The question is at which share of Ba replaced by Sr the mean nearest-neighbour distance of Ba (bcc) reaches 4.153 Å, within 0.009 Å. We answer it with PBEsol calculations in the unnamed plane-wave code. Any run has to use one of 0, 25, 50, 75 and 100 %. Settings in between are not available.

The first run, at 25 %, gives 4.185 Å. That is too high. One run does not tell us which way to go, so we try 0 % next and get 4.231 Å. A straight line through the last two runs reaches the target at about 42 %. The nearest available setting is 50 %, and it gives 4.150 Å. This is close enough to 4.153 Å, within the tolerance. The search ends after three runs.